Target band gap: a search over crystals of space group C2/m

Which of 9 crystals of space group C2/m has a band gap of 3.631 eV, within 0.100 eV? We compute the band gap one candidate at a time with RPBE in VASP 6.6.1. All crystal structures had been relaxed with PBEsol before these calculations. Listed below is the mean atomic mass of each candidate, already known:

| candidate | mean atomic mass (u) |
|---|---|
| Y6ScAlN8 | 45 |
| Y6ScGaN8 | 48 |
| Sc5InN6 | 35 |
| Y6ScInN8 | 50 |
| NbGaO4 | 38 |
| IrTe2 | 149 |
| Tl2BiSbTe4 | 156 |
| Sc2Al2SiO8 | 23 |
| NbAlO4 | 31 |

Following earlier results for crystals of space group C2/m, in which a higher mean atomic mass mostly came with a smaller band gap, the choice is made accordingly.

1. We start with Tl2BiSbTe4, which gives 0.161 eV.
2. Since the value is too low, we pick Y6ScInN8 with its lower mean atomic mass (50 u) and obtain 0.556 eV.
3. Too low. Next is Sc2Al2SiO8, with the lower mean atomic mass of 23 u, giving 3.927 eV.
4. A linear estimate from the last two results points to a mean atomic mass near 25 u, so we take NbAlO4 (31 u), the nearest remaining, and get 3.572 eV.

This lies close enough to the target of 3.631 eV, which makes this crystal the answer.